The question here is which of 11 films with (11-20) faces has an ionisation energy of 8.440 eV, within 0.200 eV. The ionisation energy is calculated for one candidate at a time with HSE06@PBE in GPAW. The crystal structures had been relaxed beforehand with PBEsol. From earlier calculations, the band gap is available for every candidate. These values appear in the table that follows.

| candidate | crystal structure | film | band gap (eV) |
|---|---|---|---|
| Na3LiS4(11-20) | P-6m2 | 4.3 Å | 2.8 |
| Si2Sn(11-20) | P3m1 | 6.2 Å, H-capped | 2.1 |
| MgZn3S4(11-20) | P3m1 | 5.7 Å | 4.0 |
| InAlSb2(11-20) | R3m | 9.0 Å | 1.3 |
| KBrF6(11-20) | R-3 | 7.6 Å | 5.2 |
| MgSiN2(11-20) | P3m1 | 10.8 Å | 3.0 |
| CsBiF6(11-20) | R-3 | 4.0 Å | 5.7 |
| GaInS3(11-20) | R3c | 6.4 Å | 2.0 |
| NaTlF2(11-20) | R-3m | 7.0 Å | 4.1 |
| ZnSiN2(11-20) | R3m | 6.1 Å | 2.8 |
| AgBiS2(11-20) | R-3m | 8.0 Å | 1.5 |

For films with (11-20) faces, earlier results indicate that a larger band gap usually comes with a higher ionisation energy. The search uses this as a guide. For AgBiS2(11-20), the first candidate, the ionisation energy comes out as 5.163 eV. Too low a result points to a larger band gap, and NaTlF2(11-20), at 4.1 eV, is calculated next, yielding 6.146 eV. The result is too low, so the next candidate should have a larger band gap: CsBiF6(11-20), at 5.7 eV, which gives 11.280 eV. Drawing a straight line through the last two results places the target near a band gap of 4.8 eV. The closest remaining candidate is KBrF6(11-20), with 5.2 eV, which yields 9.479 eV. Taken together, the four runs narrow the expected band gap of the wanted crystal to the range between 4.1 eV and 5.2 eV, with 8.440 eV as the aim. None of the candidates not yet tried lies in that range, so the search stops here. The closest value obtained was 9.479 eV, for KBrF6(11-20).